Goal: find the strain along [001] under uniaxial stress that brings the density of Mn5Pt2Re (Amm2) to 14.79 g/cm³ within 0.01 g/cm³, using PBEsol calculations in VASP. Only the following settings can be run: -2.4, -1.6, -0.8 and 0 %.

The first run, at 0 %, gives 14.63 g/cm³. The value so far is too low. Since stretching a crystal usually lowers its density, I moved to -1.6 %, which gave 14.74 g/cm³. A linear estimate from the last two points puts the target near -2.33 %. I ran the closest setting, -2.4 %, and got 14.79 g/cm³. That is close enough. The answer is -2.4 %, with 14.79 g/cm³, found in three runs.